**Matching a target Fermi velocity within crystals with the antifluorite structure**

The study searches 10 crystals with the antifluorite structure for one with a Fermi velocity of 13.0 ×10⁵ m/s, within 0.3 ×10⁵ m/s. We compute the Fermi velocity for one candidate after another, using LAK in VASP.

Each candidate already has a calculated volume per atom, shown in the table.

| candidate | volume per atom (Å³) |
|---|---|
| Al2Pt | 17.31 |
| Si2Sn | 23.28 |
| Ga2Au | 20.03 |
| Ga2Pt | 18.03 |
| Al2Pd | 17.59 |
| Al2Au | 18.34 |
| Fe2Ni | 14.53 |
| Ga2Pd | 18.37 |
| In2Pt | 23.12 |
| V2Ni | 14.84 |

Earlier work on crystals with the antifluorite structure shows the Fermi velocity mostly rising together with the volume per atom, so candidates with a larger volume per atom are expected to have a higher Fermi velocity.

Our first calculation, on Al2Pd, returns 11.1 ×10⁵ m/s. The result falls short of the target. We therefore pick Al2Au, whose volume per atom is larger at 18.34 Å³, and obtain 11.3 ×10⁵ m/s. Too low. The next candidate, Ga2Au, has a larger volume per atom (20.03 Å³) and yields 11.4 ×10⁵ m/s. Since the value lies below the target, we choose a larger volume per atom and calculate In2Pt (23.12 Å³), which gives 11.5 ×10⁵ m/s. The value falls short, so we move to Si2Sn, with a larger volume per atom of 23.28 Å³. It returns 12.8 ×10⁵ m/s. The search therefore ends with this crystal after five runs.